Which of the 9 crystals that contain carbon has a band gap within 0.20 eV of 2.07 eV? I calculated the candidates in turn with r2SCAN+D3(BJ), using VASP. For guidance, the table gives the known mean atomic mass of every candidate.

| candidate | structure | mean atomic mass (u) |
|---|---|---|
| Zr2CS2 | I4/mmm | 51.7 |
| C4S3Cl4 | P-1 | 26.0 |
| H5C4SNO4 | P-1 | 10.9 |
| Si2CO6 | C2 | 18.2 |
| LiH3CS3 | Pna2_1 | 14.8 |
| H4CSN2 | P2_12_12 | 9.5 |
| Si5Ge2C5 | Cm | 28.8 |
| GeSn2C | P3m1 | 80.5 |
| Se2C | R-3c | 56.7 |

The choice of the next candidate is guided by earlier results for crystals that contain carbon, in which a higher mean atomic mass mostly coincided with a smaller band gap.

1. For the first candidate, Si5Ge2C5, the band gap comes out as 0.00 eV.
2. That is too low, so the next candidate should have a lower mean atomic mass: H4CSN2, at 9.5 u. It gave 3.39 eV.
3. A linear estimate from the last two results points to a mean atomic mass near 17.0 u. The closest remaining candidate is Si2CO6, at 18.2 u, which gives 7.18 eV.
4. This result for Si2CO6 runs against the expected trend, so the mean atomic mass cannot be relied on entirely. Since the result is above the target, I chose a crystal with a higher mean atomic mass, namely C4S3Cl4 (26.0 u), which gave 2.01 eV.

With this result, the crystal sought has been found, after four runs.